**Selecting crystals of space group I4/mmm by their density: a worked example**

We search 12 crystals of space group I4/mmm for one with a density of 6.79 g/cm³, within 0.30 g/cm³. One candidate at a time is calculated with RPBE in VASP. The following table shows each candidate with its known mean atomic mass.

| candidate | mean atomic mass (u) |
|---|---|
| BaO2 | 56 |
| H | 1 |
| CaPd2Ge2 | 80 |
| Rb | 85 |
| BBr2 | 57 |
| MoSi2 | 51 |
| LaRu2P2 | 81 |
| WSi2 | 80 |
| Sn | 119 |
| Rb3Ba | 98 |
| Sb | 122 |
| Ta3Cu | 152 |

For crystals of space group I4/mmm, earlier results give a useful rule: when the mean atomic mass is higher, the density is mostly higher too. The choice below follows this rule.

Candidate 1 is BaO2, with a calculated density of 5.13 g/cm³. Too low. Following the rule of thumb, we pick CaPd2Ge2, with a higher mean atomic mass of 80 u. The result is 6.63 g/cm³. No further crystals need to be checked, because this result is within the tolerance. This crystal is the one that was looked for.